The task is to pick, from 14 single layers, a crystal with a band gap of 4.437 eV within 0.100 eV. We calculate the band gap with PBE+D3 in SIESTA 5.4.2, one candidate at a time. The following table gives the mean nearest-neighbour distance of the candidates, as found in earlier calculations.

| candidate | mean nearest-neighbour distance (Å) |
|---|---|
| GeSnSb4Te8 | 3.007 |
| SiS2 | 2.163 |
| Bi2Te2Se | 3.085 |
| Sb2TeSeS | 2.897 |
| MgCdCl4 | 2.569 |
| AlB3N4 | 1.509 |
| Sb2Te3 | 2.957 |
| Sb2S3 | 2.746 |
| LaBiS2O | 2.540 |
| SnO | 2.186 |
| Sb2Se3 | 2.759 |
| AlBN2 | 1.549 |
| In2S3 | 2.609 |
| MgCdBr4 | 2.732 |

Earlier results for single layers show that those with a larger mean nearest-neighbour distance mostly have a smaller band gap. This guides the choice of the next candidate. We begin with Sb2TeSeS, which gives 0.949 eV. That falls short, so a crystal with a smaller mean nearest-neighbour distance is next. For AlBN2, with a mean nearest-neighbour distance of 1.549 Å, we find 3.929 eV. Since the result is too low, we move to AlB3N4, whose mean nearest-neighbour distance of 1.509 Å is smaller. Its result is 4.371 eV. The result agrees with 4.437 eV within the tolerance, so this is the crystal that was sought.